### Search over biaxial strain in the (10-10) plane for a target density in MgCdS2 (P3m1)

We asked at which biaxial strain in the (10-10) plane the density of MgCdS2 (P3m1) reaches 3.425 g/cm³, to within 0.005 g/cm³, and answered this with HSE06 calculations in the unnamed code. Only the settings -1, 0, +1 and +2 % are accessible in these calculations.

The first run, at 0 %, gives 3.461 g/cm³.

At this point the value is too high. It is known that stretching a crystal usually lowers its density. Following this, we chose +2 %, which gives 3.396 g/cm³.

A straight line through the last two runs reaches the target at about +1.1 %. The nearest available setting is +1 %, which gives 3.428 g/cm³.

This is within the tolerance of the target, and the search ends here.

For reference, every run discussed so far is collected in the following table in the order it was made.

| strain (%) | density (g/cm³) |
|---|---|
| 0 | 3.461 |
| 2 | 3.396 |
| 1 | 3.428 |